# Matching a chosen substitution energy within point defects in crystals that contain tungsten

Runs with PBEsol in the unnamed code are made on 11 point defects in crystals that contain tungsten, one candidate at a time, to find one with a substitution energy of 6.1 eV to within 0.2 eV.

The change in volume per atom of each candidate is known from earlier calculations:

| candidate | crystal structure | defect | change in volume (%) |
|---|---|---|---|
| WMo7N8 | Pmm2 | Sn-doped, cell of 32 atoms | 2.38 |
| VW2Si3Ge3 | Cm | Al-doped, cell of 27 atoms | 0.67 |
| BaWO4 | I4_1/a | P-doped, cell of 24 atoms | 4.40 |
| W2MoSi4Ge2 | Cm | Al-doped, cell of 27 atoms | 0.53 |
| WMo | Pmm2 | Zr-doped, cell of 32 atoms | 0.74 |
| Ta2WMoP4 | Amm2 | Te-doped, cell of 24 atoms | 2.98 |
| WN | WC type | H-doped, cell of 36 atoms | -0.41 |
| W4Si5Ge3 | Cm | Zr-doped, cell of 36 atoms | 1.47 |
| WSi2 | I4/mmm | Ag-doped, cell of 27 atoms | 1.69 |
| RuWO4 | P-42_1m | P-doped, cell of 24 atoms | 4.31 |
| TaW2C | R-3m | Bi-doped, cell of 28 atoms | 0.78 |

The choice is steered by earlier results for point defects in crystals that contain tungsten, in which change in volume per atom and substitution energy mostly rise together, a larger change in volume per atom going with a higher substitution energy. A first run on Al-doped W2MoSi4Ge2 returns a substitution energy of 0.2 eV. That is too low, so a crystal with a larger change in volume per atom is next: P-doped BaWO4, whose change in volume per atom is 4.40 %. It gives 6.1 eV. This is the crystal we were looking for, so the search stops here.